The question was at which pressure the mean nearest-neighbour distance of BaCaHf2O6 (P4/mmm) reached 2.2227 Å, within 0.0020 Å. We answered it with PBE calculations in the unnamed code. We could run the calculations at 0, 3, 6 and 9 GPa and at no other settings.

We started at 0 GPa. The result was 2.2498 Å. So far the result was too high. It is known that pressure usually brings the atoms closer together. That pointed to 3 GPa as the next setting. The run gave 2.2360 Å.

A linear estimate put the target at about 5.9 GPa. The next run used 6 GPa, the nearest setting. Result: 2.2233 Å. That met the tolerance. The search was over after three runs.